# Which of the crystals with the rock-salt structure has the wanted minimum direct gap?

We look for a crystal among 12 crystals with the rock-salt structure whose minimum direct gap is 5.28 eV, within 0.20 eV. The minimum direct gap is calculated with HSE06@PBE, using GPAW 26.7.0, for one candidate after the other. Before these calculations, the structures had been relaxed with another method, PBE.

The table below lists the mean atomic mass of each candidate, which is already known.

```
candidate  mean atomic mass (u)
LiI                       66.92
KBr                       59.50
KF                        29.05
KI                        83.00
AlN                       20.49
CaSe                      59.52
CaTe                      83.84
KCl                       37.27
BaSe                     108.15
LiCl                      21.20
CsCl                      84.18
BaS                       84.70
```

Among crystals with the rock-salt structure, earlier results suggest that the minimum direct gap is mostly smaller when the mean atomic mass is higher. The search makes use of this trend. The search starts with AlN, which gives 6.83 eV. That is too high. Moving to a higher mean atomic mass, we take KCl, whose mean atomic mass is 37.27 u. Its result is 6.33 eV. Drawing a straight line through the previous two points, the target should be near a mean atomic mass of 72.51 u. The nearest remaining candidate is LiI, at 66.92 u, which gives 5.19 eV. The search ends here, as this crystal matches what we were looking for.